## The pressure that gives Ga2BP3 (Imm2) a chosen volume per atom

This entry records a search for the pressure at which Ga2BP3 (Imm2) attains a volume per atom of 16.6 Å³ to within 0.2 Å³, using PBEsol in VASP. For this question the available runs cover 0, 5, 10 and 20 GPa only.

Starting at 0 GPa, the calculation gives 16.9 Å³.

So far the result is too high. It is known that pressure lowers the volume per atom, so 10 GPa is the natural next step, and it gives 15.5 Å³.

As the target sits between the results at 0 GPa and 10 GPa, the next calculation uses 5 GPa from within that range, with the result 16.1 Å³.

Although 0 GPa and 5 GPa are adjacent settings whose results enclose the target of 16.6 Å³, neither falls within the tolerance, so the search finds no match. Of the two, 0 GPa comes closest at 16.9 Å³. A linear interpolation between them suggests the target would be reached near 1.9 GPa.